Which of the crystals of space group I-4m2 has the Fermi velocity we want?

The question is which of 12 crystals of space group I-4m2 has a Fermi velocity of 11.32 ×10⁵ m/s, to within 0.40 ×10⁵ m/s. To answer it, we calculate the Fermi velocity candidate by candidate, using PBEsol in Quantum ESPRESSO.

The table below lists the volume per atom for each candidate, taken from earlier calculations.

<table>
<tr><th>candidate</th><th>volume per atom (Å³)</th></tr>
<tr><td>CoCuPt2</td><td>13.1</td></tr>
<tr><td>HgTe</td><td>26.6</td></tr>
<tr><td>GeSn</td><td>22.5</td></tr>
<tr><td>PdSi</td><td>15.2</td></tr>
<tr><td>RbMnTe2</td><td>33.3</td></tr>
<tr><td>TaAl2Cu</td><td>14.8</td></tr>
<tr><td>CoNiCu2</td><td>10.8</td></tr>
<tr><td>NbAl2Pt</td><td>15.4</td></tr>
<tr><td>Fe2CoNi</td><td>10.8</td></tr>
<tr><td>SiPb</td><td>23.4</td></tr>
<tr><td>PdPtGe</td><td>16.2</td></tr>
<tr><td>InSb</td><td>26.7</td></tr>
</table>

Earlier results tell us something useful about crystals of space group I-4m2: when the volume per atom is larger, the Fermi velocity is mostly higher as well. This guides which candidate we pick.

First we calculate TaAl2Cu and get a Fermi velocity of 3.57 ×10⁵ m/s.

Since the result is too low, the next candidate should have a larger volume per atom. We take InSb (26.7 Å³) and get 11.99 ×10⁵ m/s.

If we draw a straight line through the last two results, the target falls at a volume per atom of about 25.8 Å³. The closest remaining candidate is HgTe (26.6 Å³), which gives 11.07 ×10⁵ m/s.

We have found our crystal, so the search is finished.